The biaxial strain in the (100) plane at which the minimum direct gap of MgSiO3 (C2/m) reaches 5.276 eV, within 0.030 eV, is sought. It is determined by calculations with LDA in VASP 6.6.1. Only the settings -3, -1.5, 0, +1.5 and +3 % can be used for runs.

The initial run is carried out at 0 % and gives 4.995 eV.

This is too low. Since one run does not show which direction to take, a second run is made at -1.5 %, giving 5.152 eV.

A linear estimate from the last two results places the target near -2.7 %. The closest setting available is -3 %, which yields 5.278 eV.

Agreement with the target within the tolerance is reached, and the search is closed, three runs having been made.

A complete record of the runs, arranged in the order of execution, is given in the table below.

```
strain (%)	minimum direct gap (eV)
0	4.995
-1.5	5.152
-3	5.278
```